**Tuning the band gap of Si (I4/mmm) through the share of Si replaced by C**

The aim is to find the share of Si replaced by C at which Si (I4/mmm) has a band gap of 1.413 eV, to within 0.300 eV. Each run uses LDA in VASP 6.6.1. Results can be obtained at 25, 50, 75 and 100 %, but not at intermediate settings.

The first run, at 50 %, gives 0.204 eV.

A second point is needed, as the first is too low and says nothing about the trend. At 75 % the value is 0.610 eV.

Since the last change fell short of the target, the search goes further, to 100 %. It yields 2.258 eV.

The target of 1.413 eV falls between the results of the neighbouring settings 75 % and 100 %. Both results lie outside the tolerance, so no setting is found. Of the two, 75 % comes closest, with 0.610 eV. Interpolating linearly gives about 87 %.

For reference, the runs are tabulated below in the sequence in which they were carried out.

| share replaced (%) | band gap (eV) |
|---|---|
| 50 | 0.204 |
| 75 | 0.610 |
| 100 | 2.258 |